# Which of the films with (11-20) faces that contain tellurium has the ionisation energy I am after

Goal: among 11 films with (11-20) faces that contain tellurium, one with an ionisation energy of 5.799 eV, within 0.030 eV. I run LDA in VASP on the candidates one after the other.

I collected the band gap of the candidates from earlier calculations:

| candidate | crystal structure | film | band gap (eV) |
|---|---|---|---|
| CdHgTeSe(11-20) | P3m1 | 4.4 Å | 1.726 |
| MgCdTe2(11-20) | P3m1 | 6.8 Å | 2.139 |
| CdSnTe2(11-20) | R-3m | 4.3 Å | 0.703 |
| CdHgTeS(11-20) | P3m1 | 4.3 Å | 1.795 |
| Cd2TeS(11-20) | P3m1 | 8.6 Å | 1.499 |
| Ga2GeTe(11-20) | R3m | 4.2 Å | 1.040 |
| ZnTe(11-20) | wurtzite | 6.4 Å | 1.823 |
| Be2Cd2HgTe5(11-20) | R3m | 8.6 Å | 1.454 |
| Ge2SnTe2Se(11-20) | P3m1 | 8.3 Å | 0.532 |
| HgZnTe2(11-20) | R3m | 4.4 Å | 1.623 |
| TlBiTeSe(11-20) | R3m | 4.3 Å | 1.091 |

I go by a trend among films with (11-20) faces that contain tellurium: a larger band gap usually comes with a higher ionisation energy. Candidate 1 is Cd2TeS(11-20). Result: 5.740 eV. That falls short, so I went to a larger band gap with HgZnTe2(11-20) (1.623 eV): 5.348 eV. The result for HgZnTe2(11-20) moved away from the target, against the rule of thumb, so the band gap is not all that counts. To bring the value up I chose MgCdTe2(11-20), whose band gap of 2.139 eV is larger. Its result is 5.790 eV. That matches 5.799 eV within tolerance, so I have my crystal.